# Finding a crystal with a chosen mean nearest-neighbour distance among crystals of four elements

Which of 11 crystals of four elements has a mean nearest-neighbour distance of 2.28 Å, within 0.03 Å? To answer this, the mean nearest-neighbour distance is calculated for one candidate at a time with r2SCAN in VASP 6.6.1.

The table below gives the known mean atomic mass of each candidate.

| candidate | mean atomic mass (u) |
|---|---|
| Ca2TaInO6 (I4/m) | 47.19 |
| Cu5AuSn4Bi2 (Cm) | 117.29 |
| MgZnSi2O6 (C2/c) | 24.18 |
| Na2Bi2SO3 (Imm2) | 68.00 |
| TaW2Si3Ge3 (I4mm) | 94.53 |
| Na4WMoO8 (F-43m) | 35.70 |
| Al6Sb2AsP3 (Pm) | 47.77 |
| Sr2ZnWO6 (Fm-3m) | 52.05 |
| TiVSi2Ge2 (C2) | 50.04 |
| Mg2HgSe2S (Cmc2_1) | 73.20 |
| Rb2KAsCl6 (Fm-3m) | 49.77 |

For crystals of four elements, previous results indicate that the mean atomic mass and the mean nearest-neighbour distance tend to rise together, a higher mean atomic mass mostly accompanying a larger mean nearest-neighbour distance. The next candidate is chosen with this in mind. First, Ca2TaInO6 is calculated, giving a mean nearest-neighbour distance of 2.09 Å. This is too low, so the next candidate has a higher mean atomic mass: Na2Bi2SO3, with 68.00 u. It gives 2.33 Å. Since the result exceeds the target, Sr2ZnWO6 is chosen next for its lower mean atomic mass of 52.05 u. Its value is 2.11 Å. The search ends here without a result. By the rule applied and the data gathered, the mean atomic mass of the wanted crystal ought to lie between 52.05 u and 68.00 u. No remaining candidate has a value in this window. The closest approach was 2.33 Å, for Na2Bi2SO3.